At which pressure does the effective electron mass of Sc2BeP2S (P-6m2) reach 0.545 mₑ, within 0.005 mₑ? Calculations with r2SCAN in VASP answer this. Runs are possible only at 0, 1.5, 3 and 6 GPa.

The search begins with a run at 0 GPa, which gives 0.639 mₑ. The first run sat at the edge of the available settings. Its value came out too high. All remaining candidates lie on one side, and 1.5 GPa is next. It yields 0.614 mₑ. A straight line through the two latest points suggests 5.6 GPa. Running at 6 GPa, as close as the settings allow, gives 0.548 mₑ. The tolerance is met, so the search ends. It took three runs in total.